Among 8 crystals of two elements, we look for one whose refractive index at 589 nm comes to 2.1, with a tolerance of 0.1. We compute the refractive index at 589 nm candidate by candidate, using r2SCAN in VASP 6.6.1. Each candidate's minimum direct gap is known from earlier calculations. The values are as follows.

```
candidate    structure  minimum direct gap (eV)
In3Fe         P4_2/mnm                     0.59
ZnO        zinc blende                     1.12
GaN        zinc blende                     2.12
MgSe         rock salt                     3.45
Al4C3             R-3m                     2.38
FeSi             P2_13                     0.35
CdTe            P3_121                     0.71
AlN           wurtzite                     4.93
```

Earlier results show a trend for crystals of two elements. When their minimum direct gap is larger, their refractive index at 589 nm is mostly lower, so I let this guide the choice. The search opens with GaN, which gives 2.5. Because the result is too high, we move to a larger minimum direct gap and choose Al4C3 (2.38 eV). Its result is 2.8. With Al4C3, the result moves the wrong way, contrary to the rule of thumb. This shows that more than the minimum direct gap matters, so we keep searching. With the result above the target, we turn to a larger minimum direct gap. The candidate MgSe has a minimum direct gap of 3.45 eV and gives 2.6. Since the last value is too high, the next candidate is AlN, with a larger minimum direct gap of 4.93 eV. We obtain 2.1. That is close enough to 2.1, and the search ends with this crystal.